Matching a target effective electron mass among crystals that contain magnesium

This search uses LDA in CP2K 2026.2 to calculate the effective electron mass of 13 crystals that contain magnesium, one at a time, until one comes to 0.339 mₑ within 0.010 mₑ.

Earlier calculations already give the minimum direct gap of each candidate:

| candidate | structure | minimum direct gap (eV) |
|---|---|---|
| MgPbAsP | I2_12_12_1 | 0.317 |
| Mg2Zn3Se5 | R3m | 1.416 |
| Mg2ZnCl6 | C2/m | 4.550 |
| Mg6CdTe4Se3 | R3m | 1.060 |
| Mg2NCl | R-3m | 2.178 |
| CaMg2As2 | P-3m1 | 1.624 |
| LaYMgO4 | I4mm | 2.731 |
| MgScGaSnN4 | Pm | 1.440 |
| Mg4Te2SeS | P-42m | 1.772 |
| MgO | P4_2/mnm | 3.208 |
| KMgBi | P4/nmm | 0.552 |
| Mg2ZnCd2Te5 | R3m | 1.042 |
| CsKMgSe2 | P-4m2 | 1.718 |

Earlier results for crystals that contain magnesium show that those with a larger minimum direct gap mostly have a larger effective electron mass, which helps guide the choice.

1. First up is MgScGaSnN4, which gives 0.238 mₑ.
2. That is too low, so a crystal with a larger minimum direct gap is next: Mg2NCl, whose minimum direct gap is 2.178 eV. It gives 0.233 mₑ.
3. Here the rule of thumb fails: Mg2NCl lands further from the target. Minimum direct gap is clearly only part of the picture. The search continues. Since the value falls short, we turn to MgO, with a larger minimum direct gap of 3.208 eV. The result is 0.340 mₑ.

This is the crystal we were looking for, found after three runs.